Using SevenNet 0.13.0 and SevenNet-0, we search for the biaxial strain in the (100) plane at which Y2MgGe2 (P4/mbm) reaches a density of 4.948 g/cm³ within 0.010 g/cm³. Calculations are available only at the following settings: -3, -1.5, 0, +1.5 and +3 %.

The first run, at 0 %, gives 5.090 g/cm³. Physics tells us that stretching a crystal usually lowers its density. With the current value too high, the search moves to +1.5 %, which gives 5.023 g/cm³. Fitting a straight line to the last two results puts the target at roughly +3.2 %. Running at +3 %, the nearest setting, gives 4.950 g/cm³. This is within the tolerance, so the search ends.

Gathered in one place, the runs of this exercise are listed below in the sequence in which they were made.

| strain (%) | density (g/cm³) |
|---|---|
| 0 | 5.090 |
| 1.5 | 5.023 |
| 3 | 4.950 |